This section traces a search for the biaxial strain in the (0001) plane at which the volume per atom of ZrMoSe4 (P-6m2) equals 23.06 Å³, within 0.07 Å³, based on rev-vdW-DF2 calculations performed in VASP 6.6.1. No settings other than -2, -1, 0, +1 and +2 % were considered in the runs.

Starting at 0 %, the result is 22.74 Å³.
The current value is too low, and the physics offers a clear guide here: stretching a crystal usually gives it more volume. Following this, the search turns to +1 %, where the value is 23.09 Å³.
The value falls within the tolerance, and the search stops here, having used two runs.
To reach exactly 23.06 Å³, an interpolation between the runs suggests a setting of about +0.91 %.